### Which pressure gives Mg3BiAs2P (P-6m2) the density we want?

At which pressure does the density of Mg3BiAs2P (P-6m2) reach 4.06 g/cm³, to within 0.01 g/cm³? Calculations with PET-OMAD-S+D3(BJ) in UPET can answer that. Not every setting is open to calculation. Runs can be carried out at 0, 0.5, 1, 1.5 and 2 GPa only.

Starting at 0 GPa, the calculation gives 3.90 g/cm³.

It is well established that pressure raises the density. Given that the current value is too low, 0.5 GPa is the natural next choice, and it yields 3.94 g/cm³.

The last two points, joined by a straight line, suggest about 2.00 GPa. Taking the nearest setting, 2 GPa, the result is 4.06 g/cm³.

That meets the target within the tolerance, so no further runs are needed.